Calculations with r2SCAN in VASP were used to find the share of O replaced by N that brings the maximum gap near the Fermi level of Mg2ZrO4 (I-42d) to 2.13 eV within 0.02 eV. Within this data set, the setting takes the values 0, 3.12, 6.25 and 12.5 % only.

Starting at 12.5 %, the calculation gives 1.86 eV. An end setting was used first and its value is too low. Only one side is left to search, and 3.12 % comes next, with 2.12 eV. This meets the target within the tolerance, so the search terminates.